# A search among silicon-doped crystals for a wanted maximum gap near the Fermi level

The task is to find, among 8 silicon-doped crystals, one whose maximum gap near the Fermi level equals 1.1 eV within 0.1 eV. Calculations with r2SCAN+D3(BJ) in the unnamed code are done one candidate at a time. Each candidate's distance to the site's neighbours is available from earlier calculations. These values appear in the table that follows.

```
candidate  crystal structure                      defect  mean distance to neighbours (Å)
Ga3InSe4                P3m1  Si-doped, cell of 32 atoms                             2.38
BaHfN2                P4/nmm  Si-doped, cell of 32 atoms                             2.53
Sb2Te2Se                R-3m  Si-doped, cell of 35 atoms                             2.67
AlGa3P4                P-4m2  Si-doped, cell of 32 atoms                             2.38
HfS3                  P2_1/m  Si-doped, cell of 32 atoms                             2.78
GeS2                P4_2/nmc  Si-doped, cell of 24 atoms                             2.15
GaB5As6                   Cm  Si-doped, cell of 36 atoms                             2.04
AlInO3              P6_3/mmc  Si-doped, cell of 30 atoms                             1.76
```

Earlier results suggest a rule that holds for silicon-doped crystals. Where the distance to the site's neighbours is larger, the maximum gap near the Fermi level is mostly smaller. We follow this rule in choosing candidates. The search starts with Si-doped HfS3, which gives 0.4 eV. The result lies below the target. We therefore turn to a crystal with a smaller distance to the site's neighbours: Si-doped BaHfN2, at 2.53 Å. Its value is 0.4 eV. The value is too low. A smaller distance to the site's neighbours is called for, so Si-doped GeS2 comes next (2.15 Å). The result is 1.6 eV. This is too high. The next candidate should have a larger distance to the site's neighbours. We take Si-doped Ga3InSe4, with a distance to the site's neighbours of 2.38 Å. It gives 1.1 eV. This meets the target. The value for Si-doped Ga3InSe4 is 1.1 eV, close enough to 1.1 eV. The search took four runs.